### A screen of crystals that contain titanium for a chosen density

We search 9 crystals that contain titanium for one with a density of 7.4 g/cm³ to within 0.3 g/cm³. Candidates are calculated one after another using PBEsol in VASP 6.6.1.

For all candidates, the mean atomic mass is known in advance, as given in the following table.

```
candidate   structure  mean atomic mass (u)
Hf2Ti3N5         Immm                 57.06
TiW2CN2         P-6m2                 75.93
TiTaCu6          Pmm2                 76.26
Ti2TaW3          P3m1                138.03
Ti4C3            R-3m                 32.50
Hf4TiN5          C2/m                 83.19
TiAg4Se2S2       Fmm2                 77.93
Ti2V2CN         I-4m2                 37.27
TiPd2            Immm                 86.90
```

Among crystals that contain titanium, a higher mean atomic mass has mostly gone together with a higher density in earlier results, and the choice of candidates is guided by this.

The first candidate is TiW2CN2, with a density of 12.7 g/cm³. This is too high, so a crystal with a lower mean atomic mass comes next: Ti4C3, whose mean atomic mass is 32.50 u. It gives 4.4 g/cm³. A linear estimate from the last two results places the target near a mean atomic mass of 48.20 u. The closest remaining candidate is Hf2Ti3N5 (57.06 u), which yields 9.3 g/cm³. The last two results define a straight line that reaches the target at a mean atomic mass of about 47.54 u. The nearest candidate still available is Ti2V2CN, with 37.27 u, and its result is 5.3 g/cm³. The search ends here without a match for the target of 7.4 g/cm³. The results obtained so far, read alongside the guiding rule, indicate that the wanted crystal should have a mean atomic mass between 37.27 u and 57.06 u. No candidate that remains untried has a mean atomic mass in this interval. Of the crystals computed, Hf2Ti3N5 came closest, with a value of 9.3 g/cm³.